The task is to set the share of Si replaced by Zr so that the density of SiC (wurtzite) is 3.138 g/cm³, give or take 0.100 g/cm³. We use PBE calculations in Quantum ESPRESSO 7.5. Only the following settings are possible for the runs: 0, 12.5, 50, 75 and 100 %.

The first run is at 50 %. It gives 4.574 g/cm³. That is too high. To find out which way to go, we make a second run at 0 %. The result is 3.174 g/cm³. This is within the tolerance, and the search is finished.